## Choosing the strain along [001] under uniaxial stress that gives Si2GeSnO8 (Pm) a wanted minimum direct gap

This search concerns Si2GeSnO8 (Pm) and its minimum direct gap. The target is 3.09 eV, with a tolerance of 0.01 eV. The setting to vary is the strain along [001] under uniaxial stress, and the runs use r2SCAN in GPAW. The available settings are limited to 0, +0.8, +1.6 and +2.4 %.

At 0 %, the first run gives 3.16 eV. With the starting setting at the edge of what is available and its result above the target, the search can only proceed in one direction. It moves to +0.8 %, where the calculation returns 3.13 eV. A straight line through the last two runs reaches the target at about +1.87 %. The nearest available setting is +1.6 %. It gives 3.10 eV. That meets the target of 3.09 eV. No further runs are needed.